**Share of V replaced by Hf as a control on the lattice parameter c of TiV3Mo8 (P-4m2)**

The task is to find the share of V replaced by Hf at which TiV3Mo8 (P-4m2) has a lattice parameter c of 7.413 Å, to within 0.010 Å. The calculations use r2SCAN in VASP 6.6.1. Only the settings 0, 33.3, 66.7 and 100 % are available for runs.

At 66.7 %, the first calculation yields 7.439 Å. This is too high, and one run does not show which way to go. A second run at 33.3 % gives 7.368 Å. The target of 7.413 Å falls between the results for 33.3 % and 66.7 %. These are neighbouring settings, and no setting between them is available. Neither result is close enough. The nearest is 66.7 %, with 7.439 Å, and a straight line between the two results reaches the target at roughly 54 %.